Among 11 crystals of space group Cm that contain sulfur, one is sought whose effective hole mass equals 0.13 mₑ to within 0.02 mₑ. Calculations with GLLB-SC in GPAW 26.7.0 are made for a single candidate at a time. The crystal structures were relaxed beforehand with r2SCAN, a different method from the one used for the values here. Earlier calculations give the following values of band gap for the candidates.

```
candidate	band gap (eV)
MgCd5S6	2.82
Sn4Pb2Se5S	0.35
CdHgS2	1.10
Cd3HgSe2S2	1.12
Mg5CdSe4S2	4.55
Cd5HgSeS5	1.65
Zr2Hf2SeS7	1.37
Cd5HgS6	1.83
Cd2Bi2S4IBr	3.14
Zn3HgSe2S2	1.55
Mg2ZnCdSeS3	3.76
```

Among crystals of space group Cm that contain sulfur, a larger band gap has mostly gone with a larger effective hole mass in earlier results. This trend is used to choose which candidate to try.

1. Starting with Cd3HgSe2S2 gives an effective hole mass of 0.30 mₑ.
2. Since the result is above the target, Sn4Pb2Se5S is chosen next for its smaller band gap of 0.35 eV. Its result is 0.14 mₑ.

With this the search is complete after two runs: this is the crystal required.